At which pressure does ScN (rock salt) have a lattice parameter a of 4.453 Å, to within 0.002 Å? We address this with PBEsol calculations in the unnamed plane-wave code. Only the settings 0, 2, 4 and 6 GPa were available for the runs.

The starting point is 0 GPa. It gives 4.466 Å. The value obtained so far is too high. Since pressure usually shortens the lattice parameters, the search moves to 4 GPa. This run gives 4.439 Å. A straight line through the last two runs reaches the target at about 1.9 GPa. The nearest available setting is 2 GPa. It gives 4.452 Å. This is close enough to the target value of 4.453 Å. The search therefore ends.